For GaAlN2 (P-4m2), the biaxial strain in the (001) plane giving a bulk modulus of 178.84 GPa (within 0.80 GPa) is determined by PBEsol calculations in Quantum ESPRESSO. Results can be obtained for 0, +0.8, +1.6 and +2.4 %, but not for intermediate or other settings.

A first run at +1.6 % gives 183.73 GPa. The result exceeds the target, but one run cannot show the direction. A second run, at +2.4 %, yields 178.59 GPa. This is within tolerance of the target, 178.84 GPa, and the search ends after two runs.